Which of the crystals that contain antimony has the minimum direct gap we need

We are looking among 15 crystals that contain antimony for one with a minimum direct gap of 2.01 eV, to within 0.20 eV. Each candidate is calculated separately with G0W0@PBE in VASP. We did not relax the structures again here. They come from an earlier relaxation with PBEsol. Each candidate's mean atomic mass is known in advance and given below.

\begin{tabular}{lrr}
\hline
candidate & structure & mean atomic mass (u) \\
\hline
CaSb2O6 & P-31m & 42.2 \\
AlGaInSb3 & Cm & 96.1 \\
LiBeSb & P4/nmm & 45.9 \\
CsSbF6 & R-3 & 46.1 \\
Sr3SbN & Pm-3m & 79.7 \\
Y2Ni2BiSb & R3m & 104.3 \\
CuSbSeO & R3m & 70.1 \\
Al2GaBSb4 & Pmm2 & 77.7 \\
K2NbSbO6 & P4/mmm & 38.9 \\
Li2TaSbO6 & R3 & 41.3 \\
LaPtSb & half-Heusler & 151.9 \\
Al3SbAsP & Imm2 & 51.4 \\
BaLiSb & P6\_3/mmc & 88.7 \\
TaSbO4 & Cmmm & 61.1 \\
KBeSb & P6\_3/mmc & 56.6 \\
\hline
\end{tabular}

A useful guide for crystals that contain antimony: in earlier results, a higher mean atomic mass mostly came with a smaller minimum direct gap. We choose candidates with this in mind.

First up is BaLiSb, with a result of 1.34 eV. Since we fell short, we look for a lower mean atomic mass. Sr3SbN, at 79.7 u, gives 0.51 eV. With Sr3SbN we went further from the target instead of closer. The mean atomic mass clearly does not decide everything, but we continue. To bring the value up we choose a lower mean atomic mass: TaSbO4 has 61.1 u and gives 1.42 eV. The linear estimate says a mean atomic mass of about 49.0 u. We pick Al3SbAsP, whose mean atomic mass of 51.4 u is the closest available, and obtain 1.90 eV. That is close enough to 2.01 eV, and this crystal is the one we were after.